We search for the strain along [010] under uniaxial stress that brings the volume per atom of Si7Ge3Sn4 (Imm2) to 24.410 Å³. The tolerance is 0.008 Å³. All runs use PBEsol in VASP. We can run at 0, +0.5, +1 and +1.5 %. No other settings are possible.

First run: at 0 %, the value is 24.306 Å³. The value so far is too low. We know that stretching a crystal usually gives it more volume. This points to +0.5 % as the next setting. It gives 24.362 Å³. By a linear estimate, the target lies at about +0.93 %. The next run is at +1 %, the nearest available setting. It yields 24.415 Å³. This is within the tolerance of the target, 24.410 Å³. The search ends here, after three runs.